Target: an electron affinity of 4.39 eV, within 0.03 eV. Candidates: 9 films with (110) faces. Method: LDA in GPAW 26.7.0, one candidate at a time. Structure relaxation was done with PBEsol prior to the calculations listed here. Below is the band gap for each candidate. These values come from earlier calculations.

| candidate | crystal structure | film | band gap (eV) |
|---|---|---|---|
| ZrSiSeO3(110) | – | 9 Å, Se at the surface | 1.2 |
| CdS(110) | zinc blende | 6.2 Å | 1.6 |
| SnS(110) | Pnma | 3.8 Å | 0.8 |
| Hg2SeS(110) | Pmc2_1 | 7.4 Å | 0.6 |
| Sc2Si2O7(110) | C2/m | 15.2 Å | 4.0 |
| InAlN2(110) | I-42d | 10.0 Å | 1.0 |
| AlSb(110) | zinc blende | 4.4 Å | 1.4 |
| ZrSiO4(110) | – | 9 Å, O at the surface | 4.2 |
| Pb2SeS(110) | P2/m | 11.0 Å | 0.6 |

Among films with (110) faces, a larger band gap mostly goes with a smaller electron affinity. Earlier results show this, and the search uses it.

1. We start with AlSb(110). It gives 3.98 eV.
2. This falls short. The next candidate, Hg2SeS(110), has a smaller band gap of 0.6 eV. Its result is 5.03 eV.
3. By a straight line through the last two points, the target lies at a band gap near 1.1 eV. We pick ZrSiSeO3(110), with 1.2 eV. It gives 4.41 eV.

This crystal meets the target of 4.39 eV. The search ends here.